At which strain along [1-100] under uniaxial stress does Li2MnN2 (P-3m1) reach a mean nearest-neighbour distance of 1.936 Å, within 0.001 Å? We settle this with r2SCAN calculations done in the unnamed plane-wave code. The available settings are -1.5, -0.75, 0, +0.75 and +1.5 %, and any answer must come from this list.

The first run, at 0 %, gives 1.944 Å.

Our current value was too high. Physics helps here: stretching a crystal usually moves its atoms apart. That fixes the side of the next setting, -1.5 %, and the run there gave 1.929 Å.

The last two runs define a straight line that crosses the target at about -0.80 %. At -0.75 %, the closest setting we can use, the result is 1.936 Å.

The value is within the tolerance, and we stopped the search at this point, after three runs in total.

The runs described so far are summarised below, in the order in which we made them.

| strain (%) | mean nearest-neighbour distance (Å) |
|---|---|
| 0 | 1.944 |
| -1.5 | 1.929 |
| -0.75 | 1.936 |